Target: a minimum direct gap of 0.74 eV, within 0.09 eV, from a pool of 15 crystals of space group I-4m2. Each run covers one candidate, using PBEsol in SIESTA 5.4.2.

Earlier calculations give the volume per atom of each candidate, listed below.

```
candidate,volume per atom (Å³)
RbMg2AsSe,32.1
AlGa4N5,11.3
Hf2SiGeO8,11.2
Al2Ga3Sb2As3,25.6
GaIn4As2P3,25.8
ZrTiO4,12.8
RbCa2AsSe,38.8
Al3Sb2As,27.4
KLiZnS2,19.9
Y2ScInN4,13.3
B3AsN2,8.2
ZnPb4Se5,35.6
ScAlIn2N4,11.5
In5As2P3,27.0
Mg3Hg2Te5,34.6
```

The choice is guided by earlier results for crystals of space group I-4m2: where the volume per atom is larger, the minimum direct gap is mostly smaller.

The first candidate is Al3Sb2As, with a minimum direct gap of 0.95 eV.

The value lies above the target. Next is RbMg2AsSe, whose volume per atom of 32.1 Å³ is larger, and it gives 0.80 eV.

Here the search ends, since this is the crystal that was looked for.